At what pressure does the lattice parameter a of NbRu (P4/mmm) come to 3.027 Å within 0.003 Å? I determined this with PBEsol calculations in VASP 6.6.1. The available runs cover 0, 5, 10, 15 and 20 GPa and nothing in between.

My first calculation is at 15 GPa. It gives 2.978 Å. With the value too low, I used what is known from physics: pressure usually shortens the lattice parameters. That pointed me to 5 GPa, and the run gave 3.011 Å.

Drawing a straight line through the last two results puts the target at about 0.2 GPa. At 0 GPa, the nearest setting I can use, the result is 3.029 Å. This result meets the target within the tolerance, and three runs were enough.